On the choice of pressure for a given minimum direct gap of YGaN2 (P-4m2)

This search seeks the pressure for which YGaN2 (P-4m2) has a minimum direct gap of 2.88 eV, with a tolerance of 0.01 eV. Each run is an HSE06 calculation performed in PySCF. The crystal structures used in these calculations had previously been relaxed with r2SCAN. Calculations are available only at the following settings: 0, 2.5, 5 and 7.5 GPa.

The initial setting is 0 GPa. This gives 2.78 eV. The first run lay at the limit of the available settings, and its value is too low. Of the settings left, 2.5 GPa is taken next. The result is 2.87 eV. With this result inside the tolerance, the search is complete after two runs.